The question is which strain along [100] under uniaxial stress brings the maximum zone-centre phonon frequency without LO shift of MgF2 (rutile) to 516.0 cm⁻¹, within 0.5 cm⁻¹. It is answered with PBEsol in VASP. Values are available at -4.5, -3, -1.5 and 0 %. Other settings have no entries.

We start at 0 %. This gives 507.1 cm⁻¹.

The first run used a setting at one end of the range. Its result was too low. Only settings on one side are left. The next run uses -3 % and gives 513.2 cm⁻¹.

A linear estimate places the target at about -4.4 %. So the next run is at -4.5 %, which gives 516.3 cm⁻¹.

The result is within the tolerance, so no further run is needed.